We seek, among 9 crystals with the fluorite structure, one with a minimum optical phonon frequency of 151 cm⁻¹ (tolerance 30 cm⁻¹). Candidates are calculated one by one with PET-OMAD-S in UPET.

From earlier calculations, the mean nearest-neighbour distances of the candidates are as follows.

```
candidate	mean nearest-neighbour distance (Å)
IrSi2	2.456
BaH2	2.701
CaCl2	2.867
LaH2	2.422
PtGe2	2.597
TiH2	1.894
SrF2	2.493
HgF2	2.396
LuH2	2.152
```

Among crystals with the fluorite structure, a larger mean nearest-neighbour distance has mostly gone with a lower minimum optical phonon frequency in earlier results, and we use this to choose.

1. We begin with HgF2, which gives 182 cm⁻¹.
2. Too high. We therefore take LaH2, whose mean nearest-neighbour distance is larger (2.422 Å), and obtain 606 cm⁻¹.
3. LaH2 does not follow the rule of thumb: its result lies further from the target. Other factors besides the mean nearest-neighbour distance matter, and we continue. Since the value exceeds the target, we choose a larger mean nearest-neighbour distance: CaCl2 (2.867 Å), which gives 158 cm⁻¹.

This crystal therefore meets the requirement, which ends the search.